At what biaxial strain in the plane normal to [111] does MgO (rock salt) reach a volume per atom of 9.02 Å³, within 0.02 Å³? I addressed this with a series of PBEsol calculations in the unnamed code. Calculations can be carried out only at the following settings: -2.5, -2.08, -1.67, -1.25, -0.83, -0.42, 0, +0.42, +0.83, +1.25, +1.67, +2.08 and +2.5 %.

My first run used +1.67 % and gave a value of 9.61 Å³. It is known that stretching a crystal usually gives it more volume. As my value so far was too high, I moved to +1.25 %, where the calculation gave 9.55 Å³. A linear estimate from the last two runs places the target near -2.46 %. I therefore ran at -2.5 %, the closest setting available, and obtained 8.97 Å³. A straight line through the last two runs reaches the target at about -2.18 %. The nearest available setting is -2.08 %, which gave 9.03 Å³. The result agrees with the target within the tolerance, and the search was complete after four runs.